Out of 10 crystals that contain aluminium, I looked for one with a formation energy of −0.45 eV/atom, within 0.10 eV/atom. Each candidate was calculated in turn using PBE in VASP.

For each of the candidates, the volume per atom is known from previous calculations. These values are given below.

```
candidate	volume per atom (Å³)
MgAl2N2 (R-3m)	11.47
ScAlO3 (cubic perovskite)	9.69
LaAlO3 (Imma)	11.14
Ca4AlBi (P4mm)	33.32
LaAl2BiO6 (I-42m)	11.08
LuAl5 (P6/mmm)	18.89
Ti6AlBSb (P-6)	16.24
Y3Al2Ni6 (Im-3m)	16.07
AlGa2SbAs2 (Imm2)	25.79
AlBiO3 (R32)	12.53
```

Earlier results for crystals that contain aluminium show that those with a larger volume per atom mostly have a higher formation energy, and this was used to guide the choice of candidates. I began with AlGa2SbAs2, which gives −0.29 eV/atom. The value is above the target, so the next candidate has a smaller volume per atom. This is LuAl5 (18.89 Å³), which gives −0.13 eV/atom. For LuAl5 the value went the wrong way, which shows that the volume per atom does not decide everything. The search carries on from here. Since the result is too high, I moved to Ti6AlBSb, whose volume per atom is smaller at 16.24 Å³, and this gives −0.45 eV/atom. Since this is within the tolerance, the search ended here with the crystal that was being looked for, having needed three runs.